The density of crystals that contain tellurium and a search for a target value

Among 9 crystals that contain tellurium, I look for one with a density of 5.854 g/cm³, allowing 0.080 g/cm³ either way. Each candidate is calculated separately with PET-OMat-S+D3(BJ) in UPET. I do not need to calculate the mean atomic mass. It is known for all candidates and listed here.

```
candidate      structure  mean atomic mass (u)
AlGa3Te2Se2         P3m1                    81
MnZnTe2               Cm                    94
HgZnTe2             P3m1                   130
Al5Sb3Te3           Pmm2                    80
Sb2As2Te3Se2S       C2/m                    97
W4TeSe7               Pm                   118
BiSbTeSe2            R3m                   123
CrGeTe3              R-3                   101
Zn3CdTe2SeS         P3m1                    84
```

Among crystals that contain tellurium, a higher mean atomic mass mostly goes with a higher density, as earlier results show. This tells me which candidate to try. The first candidate is Al5Sb3Te3. Its density comes out as 4.410 g/cm³. To bring the value up, I go to a crystal with a higher mean atomic mass: CrGeTe3 (101 u). It gives 6.376 g/cm³. A straight line through the last two results puts the target at a mean atomic mass of about 95 u. Of the crystals left, MnZnTe2 comes nearest, with 94 u, and it gives 5.304 g/cm³. The linear estimate from the last two results is a mean atomic mass of about 98 u. Among the remaining crystals, Sb2As2Te3Se2S with 97 u is nearest, and its result is 6.054 g/cm³. After four runs, I end the search here. Going by the results so far and the rule I used to choose candidates, the crystal I am looking for should have a mean atomic mass between 94 u and 97 u. None of the crystals I have not yet tried falls in that range. The closest I came was Sb2As2Te3Se2S, with 6.054 g/cm³.